At which share of Cl replaced by Br does the mean nearest-neighbour distance of MgCl2 (single layer) reach 2.471 Å, within 0.009 Å? We answer this with calculations using SevenNet-0 in SevenNet. Runs are available at 0, 25, 75 and 100 % and at no other settings.

To begin, we try 100 %. The result is 2.648 Å.

The value from the first run, made at the end of the range, is too high. The remaining settings all lie on one side, so 25 % comes next. It yields 2.503 Å.

The straight line through our last two points crosses the target near 8 %. Running at 0 %, the closest setting, gives 2.471 Å.

This result is close enough to the target, so the search stops after three runs.